## Finding the biaxial strain in the (0001) plane that gives BeTe (wurtzite) a chosen density

The target is a density of 4.870 g/cm³ for BeTe (wurtzite), within 0.010 g/cm³, and the variable to adjust is the biaxial strain in the (0001) plane. Each run was a calculation with PBE in ABINIT 10.8.3. In practice, runs were possible at the following settings and no others: -1.5, -0.75, 0, +0.75 and +1.5 %.

A first run was made at −0.75 %, and the result is 5.057 g/cm³.

It is known that stretching a crystal usually lowers its density. As the result up to this point was too high, this pointed towards 0 %, which gave 4.993 g/cm³.

A linear estimate from the last two runs puts the target at roughly +1.44 %, so the next run was at +1.5 %, the closest setting available. It gives 4.868 g/cm³.

The result is within the tolerance of the target, so the search finished after three runs.